The target is an effective hole mass of 0.88 mₑ within 0.07 mₑ. Candidates are 10 crystals that contain silicon, calculated successively with r2SCAN in VASP.

Previously calculated minimum direct gaps of the candidates are given below.

```
candidate          minimum direct gap (eV)
SiO2 (Pbcn)                            6.7
SiGe3O8 (C2)                           4.5
Si5Sn (I-4m2)                          0.5
ZnCuAgSiSe4 (I-4)                      0.7
TiSi4C5 (R3m)                          1.5
Si2GeSnO8 (Immm)                       3.3
Zr2HfSiO8 (Pm)                         3.3
Si6SnC7 (R3m)                          2.7
TiSiO4 (Pmn2_1)                        2.0
SiP2O7 (P6_3/m)                        7.0
```

For crystals that contain silicon, earlier results link a larger minimum direct gap mostly to a larger effective hole mass. This guides the selection. Zr2HfSiO8 is tried first, with an effective hole mass of 2.09 mₑ. This is too high, so a crystal with a smaller minimum direct gap follows: Si5Sn (0.5 eV), giving 0.19 mₑ. From a straight line through the last two points, the target lies at a minimum direct gap near 1.5 eV. We calculate TiSi4C5 (1.5 eV) and obtain 0.84 mₑ. This crystal meets the target of 0.88 mₑ, ending the search after three runs.